Finding the share of Si replaced by Hf that gives SiO2 (P4_2/mnm) a chosen lattice parameter a

In this part I wanted to find out at which share of Si replaced by Hf the lattice parameter a of SiO2 (P4_2/mnm) reaches 4.2233 Å, within 0.0300 Å. To answer this I ran calculations with PBEsol in GPAW. I could only run the calculations at 0, 25, 50, 75 and 100 %.

I started at 75 % and got 4.6863 Å. The value was above the target, but with only one run I did not know in which direction to change the setting. I therefore tried 50 % next and got 4.5342 Å.

The last step went the right way but not far enough, so I went further on to 25 %. This gave 4.3864 Å. I had moved in the right direction but was still short of the target, so my next run was at 0 %, further along. The result was 4.2098 Å. Since this lies within the tolerance, I took it as the final result and stopped.